The aim is to find which of 13 crystals of space group I-4m2 has a minimum direct gap of 0.830 eV, to within 0.100 eV. The minimum direct gap is calculated for one candidate at a time with HSE06@PBE in GPAW 26.7.0. Prior to these calculations, all structures had been relaxed using r2SCAN.

The table below lists the known mean atomic mass of each candidate.

```
candidate   mean atomic mass (u)
AlGa2As3                   65.20
ZrHfS4                     66.33
AlGa2SbAs2                 73.01
AlGa2N3                    34.74
AlGa2P3                    43.23
Ga2InP3                    57.86
Zn2CdO3                    48.53
YTaO4                      55.64
ZnCd2S3                    64.40
Al3As2P                    43.63
Al3SbAs2                   58.76
CaMgNF                     24.35
Si2Ge3Sn                   65.46
```

The choice is guided by earlier results for crystals of space group I-4m2, in which a higher mean atomic mass usually accompanies a smaller minimum direct gap.

Starting with CaMgNF gives a minimum direct gap of 2.198 eV. Since the result is above the target, Al3As2P is chosen next for its higher mean atomic mass of 43.63 u. Its result is 2.524 eV. The result for Al3As2P moved away from the target, against the rule of thumb, so the mean atomic mass is evidently not the only factor. The search continues. With the value above the target, a candidate with a higher mean atomic mass is needed, and Si2Ge3Sn (65.46 u) gives 0.809 eV. This crystal is therefore the one being looked for.